Target: a longitudinal speed of sound of 5.23 km/s within 0.10 km/s, among 11 crystals of three elements. Each candidate is calculated in turn with PET-OMat-S in UPET 0.3.1.

Each candidate's volume per atom is already known from earlier calculations:

| candidate | volume per atom (Å³) |
|---|---|
| Sc4In3N7 (C2/m) | 12.18 |
| Pd3PtSi4 (Cmc2_1) | 15.14 |
| Co3Ni2Si10 (I4/mmm) | 12.90 |
| KMgP (P4/nmm) | 25.40 |
| ScAuSn (half-Heusler) | 23.00 |
| Ga2InAs3 (I-4m2) | 25.71 |
| MnAuSi (half-Heusler) | 18.08 |
| Zn2NiO3 (P-3m1) | 9.92 |
| Y2CoAg (P4/mmm) | 21.45 |
| TiAl3Cu (P3m1) | 16.65 |
| Cu2AgRh (P2/m) | 14.01 |

Previous results for crystals of three elements mostly pair a larger volume per atom with a lower longitudinal speed of sound, and candidates are chosen accordingly.

Starting with MnAuSi: longitudinal speed of sound 3.90 km/s.

Below the target, so a smaller volume per atom is tried next. Sc4In3N7, at 12.18 Å³, gives 7.33 km/s.

Linear estimate: volume per atom of about 15.79 Å³. Closest remaining candidate Pd3PtSi4 (15.14 Å³) gives 5.15 km/s.

Match found after three runs: this crystal meets 5.23 km/s within tolerance.